We're searching for the share of S replaced by Sb that gives PtTeS (P3m1) a lattice parameter a of 3.8305 Å, plus or minus 0.0010 Å, by running LDA in SIESTA at several settings. The set of possible runs is limited to 0, 11.11, 16.67 and 25 %.

At 25 %, the first calculation comes out at 3.8437 Å. So the opening run was at the edge of the range, and it gave too high a value. There is no room to go further out, which means every remaining candidate is on one side. We take 11.11 % next and get 3.8310 Å. This result is within the tolerance, which ends the search.